**Solution: choosing among gallium-doped crystals by maximum gap near the Fermi level**

Here the candidates are 14 gallium-doped crystals, and the target is a maximum gap near the Fermi level of 4.81 eV within 0.10 eV. We compute it with GFN1-xTB in tblite for one crystal at a time. Earlier calculations give the distance to the site's neighbours of each candidate, as listed in the table below.

| candidate | crystal structure | defect | mean distance to neighbours (Å) |
|---|---|---|---|
| Si5GeN8 | I-4 | Ga-doped, cell of 28 atoms | 1.98 |
| BAs | zinc blende | Ga-doped, cell of 32 atoms | 2.29 |
| BP | wurtzite | Ga-doped, cell of 36 atoms | 2.26 |
| C | I4_1/amd | Ga-doped, −1% biaxial strain in the (001) plane, cell of 32 atoms | 1.83 |
| Si4GeC5 | P3m1 | Ga-doped, cell of 40 atoms | 2.08 |
| Si3Ge7 | R3m | Ga-doped, cell of 30 atoms | 2.55 |
| Si5Ge3 | Cm | Ga-doped, cell of 32 atoms | 2.52 |
| B2PN | R3m | Ga-doped, cell of 52 atoms | 1.86 |
| Si5Ge6Sn | C2 | Ga-doped, cell of 48 atoms | 2.55 |
| Si5SnC6 | Cm | Ga-doped, cell of 24 atoms | 2.07 |
| TiO2 | P4_2/mnm | Ga-doped, +1.2% biaxial strain in the (001) plane, cell of 24 atoms | 2.01 |
| Si5PbC6 | P3m1 | Ga-doped, cell of 36 atoms | 2.13 |
| GeC | P3m1 | Ga-doped, cell of 30 atoms | 2.07 |
| Si4Ge5Sn | Cm | Ga-doped, cell of 30 atoms | 2.54 |

In earlier work on gallium-doped crystals, crystals with a larger distance to the site's neighbours mostly had a smaller maximum gap near the Fermi level. We rely on this trend, within gallium-doped crystals, to pick the next candidate.

For Ga-doped Si4GeC5, the first crystal we calculate, the maximum gap near the Fermi level is 2.10 eV. With the value too low, the next choice is Ga-doped B2PN, which has a smaller distance to the site's neighbours of 1.86 Å and gives 0.70 eV. For Ga-doped B2PN the rule of thumb fails, since its result lies further from the target. Other factors besides the distance to the site's neighbours matter, and the search continues. As the value falls short of the target, the next candidate is chosen with a smaller distance to the site's neighbours. This is Ga-doped C (1.83 Å), which yields 4.88 eV. So this is the crystal we were looking for.